We seek the strain along [1-100] under uniaxial stress at which AlAs (wurtzite) has a minimum direct gap of 1.769 eV, to within 0.002 eV. The answer comes from WC calculations run in Elk. The crystal structures were relaxed beforehand with LDA. Calculations are available only at -0.75, 0, +0.75 and +1.5 %.

The search begins at +1.5 %, which yields 1.615 eV. The first run used an extreme setting, and its value was too low. Only settings on one side therefore remain. The next run uses +0.75 %. It gives 1.694 eV.

A straight line through the last two runs reaches the target at about +0.04 %. The nearest available setting is 0 %, which gives 1.768 eV. The target of 1.769 eV is thus met within the tolerance. The search ends after three runs.

For reference, the runs are listed below. The order follows the sequence of the calculations.

| strain (%) | minimum direct gap (eV) |
|---|---|
| 1.5 | 1.615 |
| 0.75 | 1.694 |
| 0 | 1.768 |